### BaSrZr2O6 (Imm2): choice of strain along [100] under uniaxial stress for a target transverse strain

This entry looks for the strain along [100] under uniaxial stress at which BaSrZr2O6 (Imm2) has a transverse strain of -0.265 %, within 0.050 %. The runs use r2SCAN in VASP 6.6.1. Runs are available only at -2, -1, +1 and +2 %.

The first calculation is done at -1 %. It gives 0.245 %. So far the result is too high. Since a crystal that is stretched in one direction usually shrinks across it, the search moves to +2 %. The value there is -0.471 %. The next setting comes from a straight line through the last two runs, which gives about +1.1 %. The nearest available choice is +1 %. The run there gives -0.240 %. This lies close enough to the target of -0.265 %. The search stops after three runs.